## Looking through crystals that contain zinc for the band gap we are after

Here is the question. Which of these 9 crystals that contain zinc has a band gap of 2.0 eV, within 0.1 eV? We calculate the band gap one candidate at a time, with HSE06 in VASP 6.6.1. All structures had already been relaxed with r2SCAN. The values here were calculated on those structures. One thing is known in advance: the mean atomic mass. This table gives it for each candidate.

| candidate | structure | mean atomic mass (u) |
|---|---|---|
| Zn2SiSnAs4 | I-4 | 72.2 |
| Zn3CdTe4 | P-43m | 102.4 |
| ZnTe | zinc blende | 96.5 |
| Zn5CdSe2S4 | P3m1 | 60.5 |
| ZnBePb2As4 | Ama2 | 98.6 |
| Mg5Zn2O7 | Immm | 26.0 |
| Zn3CdSe2S2 | P3m1 | 66.3 |
| InGaZnO4 | R3m | 44.8 |
| ZnCu2PbTe4 | Aem2 | 113.8 |

Among crystals that contain zinc, earlier results link the two properties. A higher mean atomic mass mostly comes with a smaller band gap. That guides the next choice.

The search begins with ZnTe. Its band gap is 2.2 eV.

Too high. We move to Zn3CdTe4, whose mean atomic mass is higher at 102.4 u. That gives 2.0 eV.

That result falls inside the tolerance. The search ends here with this crystal, after two runs.